### The isotopically pure lattice thermal conductivity at 300 K of crystals of space group P-4m2: picking a crystal that meets a target

The task: among 12 crystals of space group P-4m2, find one with an isotopically pure lattice thermal conductivity at 300 K of 16.68 W/(m K), give or take 4.00 W/(m K). Each candidate is calculated separately with PBEsol, using VASP 6.6.1.

Here is the Debye temperature of each candidate, taken from earlier calculations.

```
candidate	elastic Debye temperature (K)
In3AsP2	273.89
Al2Ga3InN6	611.48
InAlSb2	231.21
Zn3CdSe4	244.80
Cd2TeSe	169.30
Cd2TeS	179.68
Li2Zn2AsP	439.50
GaAl3N4	805.34
GePbC2	443.00
ScAlGa2N4	567.11
ZnSnAs2	270.04
In4AsP3	278.76
```

To choose the next candidate, we use a trend from earlier results for crystals of space group P-4m2: where the Debye temperature is higher, the isotopically pure lattice thermal conductivity at 300 K is mostly higher too.

1. Starting with Cd2TeS, we get 4.62 W/(m K).
2. This is too low, so a crystal with a higher Debye temperature is chosen next: InAlSb2, with a Debye temperature of 231.21 K. It gives 13.25 W/(m K).

So this crystal is the one we were looking for.